At which biaxial strain in the (0001) plane does the volume per atom of Mg2SiSnO6 (R3) come to 10.21 Å³, within 0.03 Å³? We run PBEsol+D3(BJ) calculations in the unnamed plane-wave code to find out. At present the workflow accepts just the settings -1.5, 0, +1.5 and +3 %.

Our first run uses 0 % and returns 9.81 Å³. The result so far is too low. Since stretching a crystal usually gives it more volume, the search moves to +3 %, which gives 10.22 Å³. This lies within the tolerance, and the search closes after two runs. An interpolation between the runs puts the exact value of 10.21 Å³ at about +2.93 %.